The mean nearest-neighbour distance of Mn2CoNiGe2 (P-6m2) as a function of biaxial strain in the (0001) plane: work so far

At which biaxial strain in the (0001) plane does Mn2CoNiGe2 (P-6m2) reach a mean nearest-neighbour distance of 2.404 Å, within 0.001 Å? We settle this with rev-vdW-DF2 calculations done in VASP. We can run the calculation at -1.5, -1, -0.5 and 0 %, but not at settings between these values.

The search begins at 0 %, with a result of 2.414 Å. Our current value was too high. Physics helps here: stretching a crystal usually moves its atoms apart. That fixes the side of the next setting, -0.5 %, and the run there gave 2.409 Å. The last two runs define a straight line that crosses the target at about -1.00 %. At -1 %, the closest setting we can use, the result is 2.403 Å. This lies close enough to the target value of 2.404 Å, so no further runs are needed.